The task is to tune the share of Hg replaced by Cd for CaHg (CsCl type) until its density is 7.882 g/cm³, give or take 0.200 g/cm³. Each run is a PET-OMAD-S calculation in UPET. Runs are possible only at 0, 33.3, 66.7 and 100 %.

We start at 100 %. The result is 4.738 g/cm³.
As the first run was made at an end of the range and fell short, there is just one direction left to explore. Trying 33.3 % gives 6.746 g/cm³.
The value moved the right way. It is still short of the target. At 0 %, further on, it is 7.773 g/cm³.
This meets the target of 7.882 g/cm³. The search took three runs.